Which of 11 crystals that contain indium has a Young's modulus of 43 GPa, within 7 GPa? The Young's modulus is calculated with MACE-MPA-0 in MACE, one candidate at a time. Below are the candidates with their formation energy, taken from earlier calculations.

| candidate | structure | formation energy (eV/atom) |
|---|---|---|
| Al3InSbAs3 | Cm | −0.3294 |
| LiMg2In2Ir3 | P-4m2 | −0.3062 |
| LiIn4Cu | I422 | −0.0726 |
| AlGa4In3O12 | R3 | −1.9958 |
| Ti2InB | P6_3/mmc | −0.4004 |
| Y4ScInN6 | P-6m2 | −1.3521 |
| InAg7O4 | P2/m | −0.2329 |
| YSc8InN10 | P-1 | −1.7014 |
| Al2GaIn4As7 | R3m | −0.2968 |
| InB4Sb4As | R3m | 0.3182 |
| GaIn3Sb4 | P-43m | −0.1258 |

For crystals that contain indium, formation energy and Young's modulus mostly move in opposite directions in earlier results. A higher formation energy thus points to a lower Young's modulus. This rule is limited to crystals that contain indium.

First comes YSc8InN10. The calculated Young's modulus is 333 GPa.

Too high. Next comes InB4Sb4As, whose formation energy is higher at 0.3182 eV/atom. Its result is 40 GPa.

Its result meets the target of 43 GPa. This crystal is the answer.